## Picking one of the crystals that contain oxygen by its minimum direct gap

We look for a minimum direct gap of 2.65 eV, within 0.08 eV, among 11 crystals that contain oxygen. Each candidate is calculated in turn with PBE+D3(BJ) in GPAW. Here are the mean nearest-neighbour distances of all candidates, taken from earlier calculations.

```
candidate          mean nearest-neighbour distance (Å)
BaO (NiAs type)                                 2.7481
CdPbO2 (P4mm)                                   2.2549
SnSiO4 (P6_3)                                   1.6850
CeZrS2O2 (R3m)                                  2.3582
MgSnO2 (P4mm)                                   2.0540
Bi2S2O (P4/nmm)                                 2.5065
SnPb3O4 (Pm)                                    2.2100
InH3O3 (P2_1/c)                                 1.1589
Ga2O3 (R-3c)                                    1.9677
PbO (Pmn2_1)                                    2.2427
Bi4BrCl3O4 (Amm2)                               2.5780
```

For crystals that contain oxygen, earlier results suggest that mean nearest-neighbour distance and minimum direct gap move in opposite directions: a larger mean nearest-neighbour distance usually means a smaller minimum direct gap. This is how the candidates are chosen.

First calculated: InH3O3, giving 3.11 eV.

The result is too high. We move to a crystal with a larger mean nearest-neighbour distance, SnSiO4 (1.6850 Å), which gives 3.08 eV.

Since the value lies above the target, we take Ga2O3, whose mean nearest-neighbour distance is larger at 1.9677 Å. Its result is 2.59 eV.

The result is within the tolerance. This is the crystal we were searching for.